Runs with PBEsol in VASP 6.6.1 are to find the biaxial strain in the (0001) plane at which the density of Al3InN4 (P3m1) is 4.484 g/cm³, within 0.005 g/cm³. Only -1.5, -1, -0.5 and 0 % are available as settings.

The first setting, -1 %, gives 4.552 g/cm³. So far the value is too high. It is known that stretching a crystal usually lowers its density, so the next run uses -0.5 % and gives 4.519 g/cm³.

The last two points, joined by a straight line, give about +0.03 %. Closest available is 0 %, giving 4.487 g/cm³. This lies within tolerance. No further runs are needed.